Sought: the biaxial strain in the (001) plane that brings the volume per atom of CsSn2Cl5 (I4/mcm) to 33.4 Å³, within 0.1 Å³. Each run uses PET-OMat-S in UPET 0.3.1. Only the settings -1, 0, +1 and +2 % are available for calculation, and no values in between can be run.

Starting at 0 %, the result is 33.0 Å³. It is known that stretching a crystal usually gives it more volume. Because the current value is too low, the next run used +1 % and obtained 33.5 Å³.

This is within the tolerance. The search is complete after two runs. Exactly 33.4 Å³ would fall near +0.80 %, interpolated from the runs.